We determine the biaxial strain in the (0001) plane at which the mean nearest-neighbour distance of AlGa3O6 (R3) reaches 1.9381 Å to within 0.0020 Å, using PBE calculations performed with Quantum ESPRESSO. In the present work, only the settings -1, 0, +1 and +2 % were accessible to calculation.

A first calculation is made at 0 %, giving 1.9269 Å.

The value obtained so far is too low. Since stretching a crystal usually moves its atoms apart, the next run used +2 %, which gave 1.9497 Å.

A linear estimate based on the last two runs places the target near +1.0 %. The closest available setting is +1 %, which yields 1.9380 Å.

This value lies within the tolerance, and the search therefore ends after three runs.